Reaching a target lattice parameter a in Al3GaSb4 (Pm) through the share of Sb replaced by As

The question is at which share of Sb replaced by As the lattice parameter a of Al3GaSb4 (Pm) reaches 6.5936 Å, within 0.0300 Å. I answered it with PET-MAD-S 1.6 calculations in UPET 0.3.1. Only 0, 25, 50, 75 and 100 % are available as settings for the runs.

The first run, at 25 %, gives 7.0270 Å.

That is too high, and one run does not show which way to go, so the second run is at 50 %. It gives 6.8914 Å.

The direction was right, but the step was too small. Going further to 75 % gives 6.7562 Å.

Still short of the target, though moving the right way. A run further on at 100 % gives 6.6010 Å.

The value is acceptably close to 6.5936 Å, so no further runs are needed.